We seek the pressure at which CsKGe2Cl6 (P4/mmm) has a volume per atom of 24.86 Å³, within 0.30 Å³. The calculations use PBEsol in GPAW 26.7.0. The search is limited to the settings 0, 1.5, 3 and 6 GPa.

The search begins at 0 GPa. This gives 27.63 Å³. The value so far is too high. We know that pressure lowers the volume per atom. The next setting is therefore 3 GPa. It gives 25.49 Å³. The direction was right, the step too short. We go on to 6 GPa. The value is 23.98 Å³. Setting 3 GPa and setting 6 GPa sit next to each other. Their results enclose 24.86 Å³. Neither is within the tolerance. We report 3 GPa, which gives 25.49 Å³. The target would be reached at about 4.3 GPa by linear interpolation.

The runs are summarized in the following table. They appear in the order in which they were carried out.

| pressure (GPa) | volume per atom (Å³) |
|---|---|
| 0 | 27.63 |
| 3 | 25.49 |
| 6 | 23.98 |